This search goes through 12 crystals that contain molybdenum to find a mean nearest-neighbour distance of 1.80 Å, within 0.02 Å. One candidate is calculated at a time, using PBE in GPAW 26.7.0.

The candidates and their known mean atomic masses are as follows.

| candidate | mean atomic mass (u) |
|---|---|
| ZrHf2MoC4 (C2/m) | 74.02 |
| PtMo (Pmma) | 145.52 |
| GaMo3 (Pm-3n) | 89.39 |
| GaMo2C (P6_3/mmc) | 68.41 |
| WMo2C3 (R32) | 68.63 |
| HfMoC2 (R-3m) | 74.62 |
| MgMoPb2O6 (I4/m) | 63.06 |
| V2WMo (Heusler) | 95.42 |
| LaTlCdMoO6 (F-43m) | 64.76 |
| Mo6SnAs (Pm-3) | 96.17 |
| HfTaMo2Si4 (Pmmm) | 82.96 |
| VMoH (Cm) | 49.30 |

Previous results for crystals that contain molybdenum suggest a link: a higher mean atomic mass mostly comes with a larger mean nearest-neighbour distance. The choice of candidates follows this.

The first candidate is LaTlCdMoO6. Its mean nearest-neighbour distance comes out as 2.15 Å. Too high. The search moves to a lower mean atomic mass and takes VMoH (49.30 u). Its result is 1.80 Å. This crystal meets the target, which ends the search after two runs.